Among 12 crystals of space group R3m, one with a mean nearest-neighbour distance of 2.869 Å (tolerance 0.040 Å) is sought. The mean nearest-neighbour distance is calculated candidate by candidate using PBE in VASP. The mean atomic mass of each candidate is already known and is listed below.

| candidate | mean atomic mass (u) |
|---|---|
| MgHgSe2 | 95.7 |
| AlIn4As3P2 | 77.3 |
| TiMoN2 | 43.0 |
| CaCO3 | 20.0 |
| MnZnSe2 | 69.6 |
| Pb4TeSeS2 | 137.4 |
| Ga6BSb4As3 | 81.5 |
| AlIn4As4P | 81.7 |
| Al4GaAs5 | 55.2 |
| Hg5Se2S3 | 125.7 |
| SiSn3 | 96.1 |
| AlBSb2 | 70.3 |

Among crystals of space group R3m, a higher mean atomic mass has mostly gone with a larger mean nearest-neighbour distance in earlier results. The search uses this to pick the next candidate.

First, Ga6BSb4As3 is calculated: 2.476 Å. As the result is too low, the search moves to a higher mean atomic mass, choosing Hg5Se2S3 (125.7 u). This gives 2.618 Å. The result falls short of the target, so a crystal with a higher mean atomic mass is needed. Pb4TeSeS2, with 137.4 u, gives 3.068 Å. The search ended without a match. Going by the results so far and the rule that guided the search, the wanted crystal should have a mean atomic mass between 125.7 u and 137.4 u, but none of the untried candidates falls within that range. The closest result was that of Pb4TeSeS2, at 3.068 Å.